## Finding the share of Sb replaced by As that gives Al3GaSb4 (Pm) a target mean nearest-neighbour distance

This search asks at which share of Sb replaced by As the mean nearest-neighbour distance of Al3GaSb4 (Pm) reaches 2.5668 Å, within 0.0100 Å. PBEsol calculations in VASP 6.6.1 answer it. Runs exist only at the following settings: 0, 25, 50, 75 and 100 %.

Starting at 0 %, the calculation gives 2.6585 Å. A value that is too high at the outermost setting leaves only one direction open. The search therefore tries 25 % next and obtains 2.5659 Å. This meets the target. The answer is 25 %, which gives 2.5659 Å.